**The refractive index of crystals that contain tantalum and the search for a target value**

Which of 9 crystals that contain tantalum has a refractive index of 2.258, within 0.020? To answer this, candidates are calculated one after another with r2SCAN in the unnamed code.

The band gap of each candidate is known from earlier calculations and is listed in the table below.

| candidate | structure | band gap (eV) |
|---|---|---|
| K3TaO8 | I-42m | 3.94 |
| NaTaO3 | R3c | 3.41 |
| BaCaScTaO6 | F-43m | 3.68 |
| KTaO2 | P6_3/mmc | 1.53 |
| TaCuAg2Te4 | P-42m | 1.36 |
| Sc2TaNbO8 | P2 | 4.19 |
| LaTaO4 | Cmc2_1 | 3.88 |
| LuTa3O9 | Pnma | 3.23 |
| LiTaO3 | cubic perovskite | 2.86 |

Earlier results for crystals that contain tantalum show that those with a larger band gap mostly have a lower refractive index. This was used to guide the choice of the next candidate.

1. The first candidate is NaTaO3, and its refractive index comes out as 2.147.
2. The result is below the target, so we choose a crystal with a smaller band gap, namely LuTa3O9 (3.23 eV). It gives 2.263.

This crystal meets the target within the tolerance, which ended the search after two runs.